Finding the number of layers that gives HgSnSe2 (Cm) a chosen minimum direct gap

The minimum direct gap of HgSnSe2 (Cm) is to be brought to 1.76 eV, within 0.03 eV, by a suitable choice of number of layers. The calculations use r2SCAN+D3(BJ) in GPAW. The calculations start from structures that had been relaxed beforehand with PBE+D3(BJ). The choice is limited to 1, 2, 3 and 4 layers, since these are the only settings at which runs can be made.

The search starts at 2 layers, with a result of 1.36 eV. This is too low. With only one run, the direction is not yet known, so a second run is made at 4 layers. It gives 1.11 eV. That step was in the wrong direction. The next run is at 1 layer, on the opposite side, and yields 1.74 eV. This is within the tolerance of the target, so the search ends after three runs.